For Cu2ZnSnSe4 (I-42m), we are looking for the pressure that gives a mean nearest-neighbour distance of 2.374 Å within 0.004 Å. Each run is a PBEsol calculation in VASP. For now, the set of settings we can run is limited to 0, 2, 4, 6 and 8 GPa.

At 0 GPa, the starting point, the result is 2.420 Å.

Our current value is too high, and pressure usually brings the atoms closer together. That tells us which side to search, so the next setting was 4 GPa, giving 2.377 Å.

With that inside the tolerance, we can stop. The search used two runs altogether.